Selection of crystals of space group C2/m by minimum direct gap

The question was which of 10 crystals of space group C2/m had a minimum direct gap of 2.677 eV, within 0.100 eV. It was answered by HSE06@PBE calculations in GPAW, one candidate after another. All crystal structures came from an earlier relaxation with PBEsol. The mean atomic mass of every candidate was already known and is listed below.

\begin{tabular}{lr}
\hline
candidate & mean atomic mass (u) \\
\hline
Si2GeSnO8 & 31.29 \\
WSn2O5 & 62.66 \\
Pb2TeS & 143.51 \\
Sr2TaAlO6 & 47.92 \\
KHgS & 90.58 \\
Mg2ZnCdSe4 & 67.79 \\
Sr2TaAlS6 & 57.55 \\
Sr2MgB2S6 & 37.59 \\
GeSn3O8 & 46.40 \\
ZrHfSi2Ge4O16 & 36.35 \\
\hline
\end{tabular}

Among crystals of space group C2/m, a higher mean atomic mass mostly went with a smaller minimum direct gap in earlier results, and the search made use of this.

Pb2TeS was taken as the first candidate. Its minimum direct gap was 0.896 eV. Being too low, this pointed to a crystal with a lower mean atomic mass. The choice was KHgS, with 90.58 u, and it gave 1.852 eV. A linear estimate from the last two results placed the target near a mean atomic mass of 44.90 u. The closest remaining candidate was GeSn3O8, at 46.40 u, which gave 2.704 eV. With this, the crystal matching 2.677 eV had been found, after three runs.